### Finding a target ionisation energy among films with (100) faces

Which of 13 films with (100) faces has an ionisation energy of 6.691 eV, within 0.100 eV? The ionisation energy is calculated for one candidate at a time, with r2SCAN+D3(BJ) in the unnamed plane-wave code.

Earlier calculations give the band gap of each candidate. The table lists them.

\begin{tabular}{lrrr}
\hline
candidate & crystal structure & film & band gap (eV) \\
\hline
BaBiClO2(100) & Cmcm & 5.8 Å & 3.133 \\
MgZnHgTe3(100) & Imm2 & 11.2 Å & 1.566 \\
Sc4Se2SO3(100) & C2 & 4.4 Å & 2.148 \\
SiC(100) & C2/m & 19.9 Å & 0.692 \\
Ga2O3(100) & Pbcn & 7.4 Å & 3.131 \\
ZrSO(100) & P4/nmm & 9.0 Å & 1.930 \\
AlGa2P3(100) & Imm2 & 11.7 Å & 1.467 \\
SiO2(100) & rutile & 8.4 Å & 5.659 \\
ZrTiO4(100) & I-4m2 & 9.7 Å & 2.770 \\
LaSbO4(100) & Pbcn & 8.1 Å & 3.136 \\
ScZrTaO6(100) & P4\_2nm & 9.6 Å & 4.077 \\
KLaHf2O6(100) & I-42m & 5.7 Å & 4.180 \\
LaScO3(100) & Pnma & 5.8 Å & 3.787 \\
\hline
\end{tabular}

Among films with (100) faces, a larger band gap mostly goes with a higher ionisation energy. Earlier results show this. We use it to pick the next candidate. First up: SiC(100), with an ionisation energy of 4.180 eV. The value is below the target. Next is LaSbO4(100), with a larger band gap of 3.136 eV. It gives 6.866 eV. Next comes a linear estimate: a band gap of about 2.977 eV. That points to Ga2O3(100), whose band gap is 3.131 eV. It gives 6.756 eV. It meets the tolerance. This crystal is the answer, found after three runs.